There are 12 crystals that contain nitrogen to choose from, and the aim is a band gap of 2.564 eV, within 0.100 eV. Each candidate's band gap is computed separately at the r2SCAN level in VASP. Before these calculations, the structures were relaxed using LDA.

The table below gives the mean atomic mass of each candidate, which is known in advance.

```
candidate  structure  mean atomic mass (u)
ZrMoN2         P-6m2                 53.80
Hf2GeN4       P2_1/m                 69.38
HfMoCN          P3m1                 75.11
InAlN2         I-42d                 42.45
TiRu2MoN2       P4mm                 62.33
Ge2N2O        Cmc2_1                 37.85
HfTiN2        P4/mmm                 63.59
Ge5SnN8          I-4                 42.42
ScAl4InN6         Cm                 29.31
VMoN2       P6_3/mmc                 43.73
Sc5InN6        P-3m1                 35.30
Bi3N5           Imm2                 87.12
```

The choice is guided by earlier results for crystals that contain nitrogen, in which the band gap is mostly smaller where the mean atomic mass is higher.

1. For Bi3N5, the first crystal calculated, the band gap is 0.000 eV.
2. This is too low, so a crystal with a lower mean atomic mass is taken next: ZrMoN2, whose mean atomic mass is 53.80 u. It gives 0.000 eV.
3. As the result falls short of the target, the next candidate should have a lower mean atomic mass. ScAl4InN6, with 29.31 u, yields 3.240 eV.
4. On a linear estimate from the last two results, the target corresponds to a mean atomic mass of roughly 34.42 u. The closest remaining candidate is Sc5InN6, at 35.30 u, which yields 0.674 eV.

The search therefore closes here. For the wanted crystal, the evidence gathered thus far and the guiding rule indicate a mean atomic mass somewhere between 29.31 u and 35.30 u, and no remaining candidate has one in that interval. The nearest value obtained was 3.240 eV, for ScAl4InN6.